Question: at what biaxial strain in the (100) plane is the volume per atom of AlCuPt2 (P4/mmm) equal to 13.932 Å³, within 0.010 Å³? Method: EAM calculations with LAMMPS 22 Jul 2025. Keep in mind that runs can be done at -1, -0.5, +0.5 and +1 % and nowhere in between.

Start with −1 %: the result is 13.900 Å³. The current value is too low. Since stretching a crystal usually gives it more volume, we choose −0.5 %, and the result is 13.949 Å³. Neither −1 % nor −0.5 % lands within the tolerance, although their results lie on either side of 13.932 Å³. Of the two, −0.5 % comes closest, with 13.949 Å³. Linear interpolation suggests the target would be met at about −0.67 %.